Searching crystals that contain zinc for a given elastic constant C33

Target: an elastic constant C33 of 242 GPa, within 8 GPa. Candidates: 10 crystals that contain zinc. Each is calculated in turn with SevenNet-0, using SevenNet 0.13.0.

Table: formation energy for each candidate, from earlier calculations.

```
candidate	formation energy (eV/atom)
ZnCdSn2O4 (P4/mmm)	-0.884
Mg2ZnCdO4 (R-3m)	-1.928
Mg2Zn3Cd3O8 (P3m1)	-1.569
Zn2Al3GaO8 (R-3m)	-2.442
ZnPtSi2 (P-3m1)	-0.279
MgZn5Cd2S8 (P3m1)	-0.821
Zn5PbSe6 (P3m1)	-0.659
ScZnAlO4 (R3m)	-2.777
Zn5PbTe6 (P3m1)	-0.458
HfZn2SiO6 (R3)	-2.356
```

Guide: among crystals that contain zinc, earlier results link a higher formation energy with a lower elastic constant C33 in most cases.

Starting with ZnCdSn2O4, the calculation gives 141 GPa.

To raise the result, the next crystal has a lower formation energy: Mg2ZnCdO4, −1.928 eV/atom, giving 263 GPa.

A straight line through the last two results puts the target at a formation energy of about −1.748 eV/atom. Of those left, Mg2Zn3Cd3O8 (−1.569 eV/atom) is nearest and gives 175 GPa.

After three runs, the search ends without a match. The results so far and the rule that guided the search put the wanted formation energy between −1.928 eV/atom and −1.569 eV/atom, but no untried candidate falls in that range. The closest result was that of Mg2ZnCdO4, at 263 GPa.